# Finding the biaxial strain in the (110) plane that gives AlFe (CsCl type) a chosen in-plane stress

In this part I wanted to find out at which biaxial strain in the (110) plane the in-plane stress of AlFe (CsCl type) reaches 7.405 GPa, within 0.800 GPa. To answer this I ran calculations with PBEsol in VASP 6.6.1. My calculations are limited to the settings -2, -1, +1 and +2 %.

The first calculation was at -1 %, and the result was -4.391 GPa. The value so far was too low. Since more stretching needs more tensile stress, I moved to +2 %, which gave 7.403 GPa. That is close enough to the target of 7.405 GPa, and the search ended after two runs.